Using LDA in VASP, we calculate the effective electron mass of 12 crystals that contain oxygen one at a time until we find one that reaches 1.2 mₑ within 0.1 mₑ.

Earlier calculations provide the band gap for each of the candidates, and we collect these values in the table that follows.

| candidate | band gap (eV) |
|---|---|
| Ba2SrCaSn4O12 (I4/mmm) | 1.47 |
| Nb2O5 (C2/m) | 1.89 |
| La2HfPbO6 (P2_1/c) | 2.61 |
| BaPbO3 (Imma) | 0.32 |
| CaTiO3 (cubic perovskite) | 1.82 |
| ZrGeO4 (P-4m2) | 1.12 |
| Mg4ZnO5 (Immm) | 3.49 |
| BeSeO4 (I-4) | 4.16 |
| SiCO4 (P-6m2) | 5.37 |
| ZrHfO4 (P-4m2) | 4.15 |
| LaYAl2O6 (R32) | 4.49 |
| La2LuYO6 (Pm) | 3.88 |

Within crystals that contain oxygen, earlier results show that a larger effective electron mass is mostly found together with a larger band gap, and we let this guide the choice.

Our first choice is BaPbO3, for which we obtain 0.5 mₑ.

As the last result is too low, we pick Mg4ZnO5, whose band gap of 3.49 eV is larger, and find 0.4 mₑ.

The result for Mg4ZnO5 moved away from the target, against the rule of thumb, so the band gap is evidently not all that counts. We nevertheless continue the search. Since the value is too low, the search turns to a larger band gap, choosing LaYAl2O6 (4.49 eV). It gives 1.2 mₑ.

This crystal thus meets the target of 1.2 mₑ within the tolerance, and the search is complete after three runs.